For La2AuPt (Amm2), what shear strain between [010] and [100] gives a mean nearest-neighbour distance of 3.041 Å within 0.001 Å? Calculations with AM05, done in SIESTA, will tell us. Keep in mind that the search is limited to the settings 0, +1.2, +2.4 and +3.6 %, because runs can only be carried out at these.

We begin at 0 % and obtain 3.053 Å. We started at the edge of the range of settings. That result was too high, which left only the settings on one side as candidates. Of these, +2.4 % came next, with a result of 3.041 Å. That is close enough to the target of 3.041 Å, and no further runs were needed. In total the search took two runs.